## Searching over the strain along [010] under uniaxial stress for a wanted volume per atom of InNi2Bi (Pmn2_1)

We look for the strain along [010] under uniaxial stress at which InNi2Bi (Pmn2_1) has a volume per atom of 17.11 Å³. A result within 0.01 Å³ of this counts as a match. All runs use PBEsol in VASP 6.6.1. We cannot choose any setting we like here. The only ones we can run are 0, +1.2, +2.4 and +3.6 %.

Our first calculation is at +1.2 %, and the result is 16.99 Å³.

Let us use what we know from physics. The current value is too low, and stretching a crystal usually gives it more volume. That points us toward +3.6 %, and the calculation gives 17.11 Å³. That result lies within the tolerance, and we can stop here. The search took two runs.